# A numerical search through films that contain tellurium for a wanted electron affinity

Using SIESTA with optB88-vdW, I determine which of 9 films that contain tellurium has an electron affinity of 4.03 eV, to within 0.02 eV, by calculating one candidate after another. All structures used here had first been relaxed with PBEsol. Before starting, I collect the known band gap of each candidate from earlier calculations in a table.

```json
[
  {"candidate": "MgZnHg3Te5(100)", "crystal structure": "Imm2", "film": "9.1 Å", "band gap (eV)": 1.26},
  {"candidate": "MgCdTe2(110)", "crystal structure": "I-42d", "film": "4.6 Å", "band gap (eV)": 2.61},
  {"candidate": "Sn2TeS(11-20)", "crystal structure": "R-3m", "film": "8.5 Å", "band gap (eV)": 0.70},
  {"candidate": "Bi3SbTe5Se(010)", "crystal structure": "Cm", "film": "4.3 Å", "band gap (eV)": 1.19},
  {"candidate": "Zn4CdTe2Se3(11-20)", "crystal structure": "R3m", "film": "6.2 Å", "band gap (eV)": 1.98},
  {"candidate": "Sc2GeTe2Se2(100)", "crystal structure": "Imm2", "film": "5.6 Å", "band gap (eV)": 0.64},
  {"candidate": "LiBiTeSe(100)", "crystal structure": "Pmn2_1", "film": "4.5 Å", "band gap (eV)": 1.24},
  {"candidate": "TlBiTeSe(11-20)", "crystal structure": "R3m", "film": "8.7 Å", "band gap (eV)": 0.91},
  {"candidate": "GeTe(11-20)", "crystal structure": "R3m", "film": "12.5 Å", "band gap (eV)": 0.65}
]
```

Among films that contain tellurium, a larger band gap has mostly gone with a smaller electron affinity in earlier results. I let this guide my choice.

1. I begin with LiBiTeSe(100) and obtain an electron affinity of 3.74 eV.
2. The value is below the target. I move to Sc2GeTe2Se2(100), whose band gap is smaller (0.64 eV), and obtain 4.06 eV.
3. I estimate with a straight line through the last two results that the target lies at a band gap of about 0.70 eV. The nearest remaining candidate, Sn2TeS(11-20) (0.70 eV), gives 3.92 eV.
4. The last value is too low. I continue with GeTe(11-20), whose band gap of 0.65 eV is smaller, and get 4.03 eV.

This crystal is the one I was looking for, so the search ends here.